A crystal with a prescribed c-axis thermal expansion coefficient at 300 K from among crystals of three elements

Which of 13 crystals of three elements reaches a c-axis thermal expansion coefficient at 300 K of 69 ×10⁻⁶/K, within 1 ×10⁻⁶/K? To answer this, I computed the c-axis thermal expansion coefficient at 300 K of one candidate at a time with PBEsol in VASP 6.6.1.

The bulk modulus of every candidate is known from earlier calculations and is given in the following table.

```
candidate  structure  bulk modulus (GPa)
BeHgS2           R3m               70.16
CdGeN2          R-3m              188.75
Al2InN3         P3m1              173.13
BaAgAs         P-6m2               52.85
KScO2           R-3m              106.83
RbYS2           R-3m               46.53
LiNO3           R-3c               43.81
SrHgO2          R-3m               62.15
NaTiS2          R-3m               67.74
ZrCO4       I4_1/amd              217.82
ZrMoN2         P-6m2              300.57
NaCaP          P-62m               45.46
HfSiC2          P3m1              175.44
```

Earlier results for crystals of three elements show that those with a higher bulk modulus mostly have a smaller c-axis thermal expansion coefficient at 300 K. I used this trend to guide the choice of candidates.

The search opened with KScO2, which yielded 15 ×10⁻⁶/K. The value falls short of the target. I therefore chose a candidate with a lower bulk modulus, namely LiNO3 (43.81 GPa), and obtained 69 ×10⁻⁶/K. This agrees with 69 ×10⁻⁶/K within the tolerance, so no further candidates needed to be examined.